### The biaxial strain in the (0001) plane at which AlFeBi2O6 (R3) reaches a set strain normal to the plane

The strain normal to the plane of AlFeBi2O6 (R3) depends on the biaxial strain in the (0001) plane. The aim is a value of -0.7 %, within 0.1 %. The runs use PBEsol in GPAW 26.7.0. Calculations are available only at -2, -1, +1 and +2 %.

At -1 %, the first run gives 0.7 %.

A result that is too high calls for a change of setting. The change is chosen because a crystal that is stretched in a plane usually gets thinner across it. +1 % is taken next. It yields -0.7 %. This value is close enough to the target. The search is complete.